The pressure at which the mean nearest-neighbour distance of Ga2SbN (P3m1) reaches 2.138 Å, within 0.007 Å, was sought by calculations at the PBEsol level with Quantum ESPRESSO 7.5. Only the settings 0, 5, 10 and 15 GPa can be used for the runs.

A first calculation was made at 15 GPa, yielding 2.074 Å. So far the result is too low. It is known that pressure usually brings the atoms closer together. Accordingly, 5 GPa is chosen as the next setting, and 2.118 Å is obtained.

A linear estimate from the two most recent runs gives about 0.5 GPa. Since 0 GPa is the nearest available setting, it was used. The result was 2.154 Å. No setting is found that meets the tolerance. The results for the neighbouring settings 0 GPa and 5 GPa enclose the target of 2.138 Å without reaching it closely enough. The best result, 2.154 Å, is recorded for 0 GPa. Linear interpolation gives about 2.2 GPa as the point where the target would be met.